Reaching a target volume per atom for Al8Sb3As3P2 (P3m1) by adjusting the strain along [0001] under uniaxial stress

In this example we search for a value of the strain along [0001] under uniaxial stress. At that value, the volume per atom of Al8Sb3As3P2 (P3m1) should be 25.392 Å³, give or take 0.040 Å³. We use PBE in VASP 6.6.1 for every run. Keep in mind that only a few settings are available. They are -2.4, -1.2, 0, +1.2 and +2.4 %.

At 0 %, the first calculation yields 25.199 Å³. The current value is too low. Here the physics helps, since stretching a crystal usually gives it more volume. The next setting is therefore +2.4 %. It gives 25.576 Å³. A straight line through the two latest points crosses the target at roughly +1.2 %. So we go to +1.2 %, the nearest setting. This gives 25.385 Å³. The result is close enough to the target of 25.392 Å³. We can stop the search now.

The table below lists every run described above, in the order in which it was made.

| strain (%) | volume per atom (Å³) |
|---|---|
| 0 | 25.199 |
| 2.4 | 25.576 |
| 1.2 | 25.385 |